**Finding a crystal with a given minimum direct gap among crystals of four elements**

Which of 12 crystals of four elements has a minimum direct gap of 3.9 eV, within 0.1 eV? We calculated the minimum direct gap one candidate at a time with r2SCAN in GPAW. Earlier calculations provide the volume per atom for the candidates, as summarised in the table.

```
candidate,structure,volume per atom (Å³)
ZrCdCu2Se4,I-42m,24.54
NaLaZr2O6,P4/mmm,13.85
Li2CdSnS4,I-42m,22.73
CaMg2CdO4,Cm,14.37
Ca6Bi3Br2Cl,P31m,36.77
NaCuH2S2,Pccm,16.38
GaInAg2S4,I-42m,23.06
LaYAl2O6,R32,10.60
Mg2ZnCdSe4,Cm,25.89
KInTeS,Pmm2,36.63
KNa2CuO2,I4mm,16.86
Ge6Sn2TeSe7,Pm,25.25
```

The choice is guided by earlier results for crystals of four elements, in which a larger volume per atom mostly came with a smaller minimum direct gap.

A first calculation for KInTeS yields a minimum direct gap of 0.5 eV. As this falls short of the target, we moved to KNa2CuO2, a crystal with a smaller volume per atom (16.86 Å³), which gives 2.3 eV. Too low, so a smaller volume per atom was needed next. LaYAl2O6, with a volume per atom of 10.60 Å³, yields 5.1 eV. Joining the last two results by a straight line suggests a volume per atom of roughly 13.28 Å³. The closest remaining candidate is NaLaZr2O6, at 13.85 Å³, which yields 3.9 eV. The target, 3.9 eV, is thus matched within the tolerance, and the search ends with this crystal after four runs.